The question addressed here is which biaxial strain in the (0001) plane brings the band gap of GaInSeS (R3m) to 0.9 eV, to within 0.1 eV, and it is answered by a series of LDA (VWN) calculations with FLEUR MaX-R8.1. All calculations start from crystal structures that had been relaxed beforehand with PBE+D3(BJ). The setup permits computations at -1.6, -0.8, 0, +0.8 and +1.6 %, and no further settings are included in the series.

The search opens with a run at 0 %, which gives 0.6 eV.

Because the value is too low and the direction of the change is not yet known, a second calculation is carried out at −0.8 %, giving 0.7 eV.

From a straight line through the last two points, the target should lie at about −2.40 %. The closest setting that can be used is −1.6 %, which yields 0.9 eV.

This lies within the tolerance around the target of 0.9 eV, so the search ends here after three runs.